# Matching a target maximum zone-centre phonon frequency without LO shift within a set of crystals that contain niobium

Target: a maximum zone-centre phonon frequency without LO shift of 236.5 cm⁻¹, within 20.0 cm⁻¹, among 14 crystals that contain niobium. Each candidate is calculated in turn with MACE-MPA-0 in MACE. Known in advance for all candidates is the mean atomic mass, given in the following table.

| candidate | mean atomic mass (u) |
|---|---|
| ZrNbVN3 (Imm2) | 46 |
| NbPdSi (P-62m) | 76 |
| NbWC (P4/nmm) | 96 |
| Sr3NbAlO7 (I4mm) | 41 |
| RbLiNb2O6 (R32) | 37 |
| NbW2 (P-3m1) | 154 |
| Lu2TaNbO8 (C2) | 63 |
| BaSrScNbO6 (R3) | 46 |
| LaNbSn2O6 (P4/mmm) | 57 |
| Nb3VC2 (P3m1) | 59 |
| NbAlCoCu (P4mm) | 61 |
| TaNb2VO8 (P2/m) | 45 |
| Ba3Nb2SnO9 (P4/mmm) | 57 |
| NbMo3C2N2 (P3m1) | 54 |

Among crystals that contain niobium, a higher mean atomic mass has mostly gone with a lower maximum zone-centre phonon frequency without LO shift in earlier results. The choice is guided by this.

1. For Nb3VC2, taken first, the maximum zone-centre phonon frequency without LO shift is 568.1 cm⁻¹.
2. Too high. Next comes NbPdSi, whose mean atomic mass is higher (76 u). Result: 336.9 cm⁻¹.
3. A straight line through the last two points meets the target at a mean atomic mass of about 83 u. NbWC is taken as nearest, at 96 u, and gives 646.3 cm⁻¹.
4. Against the rule of thumb, NbWC moved the result away from the target. Clearly the mean atomic mass is not the only factor, and the search goes on. To bring the result down, NbW2 is calculated next, with a higher mean atomic mass of 154 u. It gives 237.2 cm⁻¹.

With this, a crystal matching the target of 236.5 cm⁻¹ is identified. The search ends here.